Among 14 crystals of three elements, which reaches a heat capacity at 300 K of 25.23 J/(K·mol of atoms) to within 0.40 J/(K·mol of atoms)? VASP calculations with PBEsol, one candidate at a time, will tell.

The candidates and their known mean atomic mass:

```
candidate,mean atomic mass (u)
HfGeO4 (I4_1/a),52.52
Si3GeO8 (Cmmm),23.74
Ca3PbSe4 (Pm-3m),80.41
BaCu2Se2 (I4/mmm),84.47
VRuN (P4/nmm),55.34
Hf2VB6 (R-3m),52.53
TiNbC (R3m),50.93
CsYTe2 (R-3m),119.25
MgNiP (half-Heusler),37.99
LiYS2 (R-3m),39.99
AlCuTe2 (I-42d),86.43
Cu3PSe4 (P-43m),67.19
Cd4TeS3 (Cm),84.18
BaZn2Si2 (I4/mmm),64.85
```

Guide for the choice: in earlier results for crystals of three elements, the heat capacity at 300 K was mostly higher where the mean atomic mass was higher. The first candidate is MgNiP, with a heat capacity at 300 K of 23.36 J/(K·mol of atoms). Too low, so next comes a crystal with a higher mean atomic mass: TiNbC, at 50.93 u. It gives 19.77 J/(K·mol of atoms). TiNbC breaks the rule of thumb: its result lies further from the target, so more than the mean atomic mass plays a part. Since that is too low, BaCu2Se2, with a higher mean atomic mass of 84.47 u, is next. Result: 25.46 J/(K·mol of atoms). It meets the target 25.23 J/(K·mol of atoms), and the search ends with this crystal.